Of 8 crystals of space group P3m1, the aim was to identify one with a maximum atomic spin moment of 3.9 μB, to within 0.2 μB. The maximum atomic spin moment was obtained with LDA in CP2K, candidate by candidate. Relaxation of the crystal structures had been carried out beforehand with PBEsol. For each candidate, the density of states near the Fermi level from earlier calculations is collected in the table below.

```
candidate  DOS within 0.2 eV of the Fermi level (states/eV per atom)
MnCrAsP                                                         0.77
MnCoNi                                                          1.69
MnFeCo                                                          1.43
MnHgTeSe                                                        0.11
ZrCrCN                                                          0.93
CrFeAsP                                                         1.33
TiAlN2                                                          0.58
CoCu2Ag                                                         1.32
```

Among crystals of space group P3m1, earlier results had shown that a higher density of states near the Fermi level was mostly accompanied by a smaller maximum atomic spin moment. I used this to choose the next candidate. For the first candidate, CrFeAsP, the calculation gave a maximum atomic spin moment of 0.0 μB. The result was too low. A candidate with a lower density of states near the Fermi level was therefore chosen, TiAlN2 at 0.58 states/eV per atom, and it gave 0.2 μB. As the result lay below the target, MnHgTeSe was taken next for its lower density of states near the Fermi level of 0.11 states/eV per atom, and it gave 4.7 μB. No candidate was found to meet the requirement. From the computed values and the search rule, the density of states near the Fermi level of the wanted crystal was expected to lie between 0.11 states/eV per atom and 0.58 states/eV per atom. None of the candidates not yet calculated fell there. The best result remained 4.7 μB, obtained for MnHgTeSe, after three runs in total.